## The pressure at which AlNi (CsCl type) reaches a given volume per atom

The task here is to find the pressure at which the volume per atom of AlNi (CsCl type) comes to 10.82 Å³, within 0.04 Å³. We answer it by calculation with EAM in LAMMPS. For this question the available settings are 0, 3, 6, 9 and 12 GPa, and the answer must be drawn from among them.

At 0 GPa, the starting point, the result is 11.36 Å³. The value so far is too high. Since pressure lowers the volume per atom, the next setting lies on the side that corrects this, and it is 3 GPa. It gives 11.15 Å³.

By a linear estimate from the two latest runs the target lies at about 7.7 GPa, so the next run is made at 9 GPa, the nearest setting available. It gives 10.80 Å³. That is within the tolerance, and the search stops here.